This page records a search among 11 crystals with the rock-salt structure for a lattice parameter a of 4.25 Å (tolerance 0.07 Å). Calculations were done one by one with PBE+D4 in GPAW.

The candidates, with their known mean atomic mass:

| candidate | mean atomic mass (u) |
|---|---|
| ZrS | 61.64 |
| SrO | 51.81 |
| MnS | 43.50 |
| CoO | 37.47 |
| AlCl | 31.22 |
| SnSe | 98.84 |
| SnSb | 120.23 |
| HoSe | 121.95 |
| MgO | 20.15 |
| ScAs | 59.94 |
| HgS | 116.33 |

In earlier results for crystals with the rock-salt structure, the lattice parameter a is mostly larger when the mean atomic mass is higher. This trend guides the choice.

The search starts at SnSb, whose lattice parameter a is 6.08 Å.

That is too high, so next is a crystal with a lower mean atomic mass: MgO, with 20.15 u. It gives 4.23 Å.

That is close enough to 4.25 Å, so the search ends with this crystal.